Worked example: finding the thickness of a film with (11-20) faces at which HgCdTe2 (P3m1) reaches a chosen band gap

Let us find the thickness of a film with (11-20) faces at which HgCdTe2 (P3m1) reaches a band gap of 1.42 eV, to within 0.05 eV. We try settings one at a time, calculating each with CP2K 2026.2 at the PBE+D3 level. The available settings are limited to 4.6, 6.9, 9.2 and 11.5 Å.

Run one is at 11.5 Å and yields 0.96 eV. We began at one end of the range and got a value below the target. The search can only continue in one direction now. Trying 9.2 Å gives 1.19 eV. We moved in the right direction, just not far enough. The next run, at 6.9 Å, gives 1.42 eV. That is close enough to the target of 1.42 eV, and we can stop.